## Searching crystals that contain tantalum for a given longitudinal speed of sound

This part of the data set asks which of 15 crystals that contain tantalum has a longitudinal speed of sound of 6.1 km/s, within 0.1 km/s. The longitudinal speed of sound is calculated for one candidate at a time with MACE-MPA-0 in MACE. For each candidate, the volume per atom is already known from previous calculations. These values are listed below.

| candidate | volume per atom (Å³) |
|---|---|
| Ta6C5 (C2/m) | 11.95 |
| Ti3TaO8 (Pmmm) | 11.10 |
| HfTa4C5 (Immm) | 11.38 |
| Zr2Ta3C5 (R-3m) | 11.88 |
| TaPt3 (Cu3Au type) | 15.86 |
| TaNb (R-3m) | 18.71 |
| Ba2LaTaO6 (C2/m) | 16.61 |
| Ba2TaSnO6 (R-3m) | 15.39 |
| La2TaN3O (Immm) | 14.95 |
| Hf2TaNiSi4 (Pm) | 15.38 |
| TaNbRu2 (Pmmm) | 16.03 |
| Ti2TaNbO8 (Pmmm) | 11.49 |
| Ti3Ta2CuRu4 (P4mm) | 15.05 |
| TaCrC2 (P4/mmm) | 10.01 |
| Ta3Nb3Al4 (Amm2) | 17.10 |

Within crystals that contain tantalum, previous results show an opposite trend between the two properties: as the volume per atom increases, the longitudinal speed of sound mostly decreases. The next candidate is chosen with this in mind.

The search begins with Ba2LaTaO6, which gives 5.2 km/s.

The last result is too low, so a crystal with a smaller volume per atom is next: Ti3Ta2CuRu4, whose volume per atom is 15.05 Å³. It gives 5.1 km/s.

Ti3Ta2CuRu4 did not follow the rule of thumb: its result lies further from the target. The volume per atom is therefore not all that matters. The search goes on. To bring the result up, the search picks a crystal with a smaller volume per atom: Ta6C5 (11.95 Å³). It gives 6.0 km/s.

This is the crystal that was looked for, found after three runs.